Which of 9 crystals of four elements has a Debye temperature of 304 K, within 10 K? Candidates were calculated one at a time using PET-OMat-S in UPET 0.3.1. The volume per atom of each candidate was already known from earlier calculations and is listed below.

\begin{tabular}{lr}
\hline
candidate & volume per atom (Å³) \\
\hline
NiPd3Pt2Si3 (Amm2) & 14.0 \\
NaAl2AgTe4 (I-4) & 33.2 \\
ScTaMnCo (P4mm) & 14.8 \\
ScAlGa2N4 (P-4m2) & 12.2 \\
NiPdPt2Si4 (Pm) & 14.5 \\
AlGa3SbAs3 (Pm) & 25.3 \\
HfTaWC3 (I4mm) & 11.3 \\
BeAl2SiN4 (I-42m) & 9.6 \\
InNiPdSb (Pmn2\_1) & 18.7 \\
\hline
\end{tabular}

Earlier results for crystals of four elements showed that those with a larger volume per atom mostly had a lower Debye temperature. This trend was used to choose the next candidate.

The search started with NaAl2AgTe4, which gave 147 K. Since the value fell short of the target, AlGa3SbAs3 was chosen for its smaller volume per atom of 25.3 Å³. The result was 305 K. This crystal fulfilled the target, 304 K, and the search ended after two runs.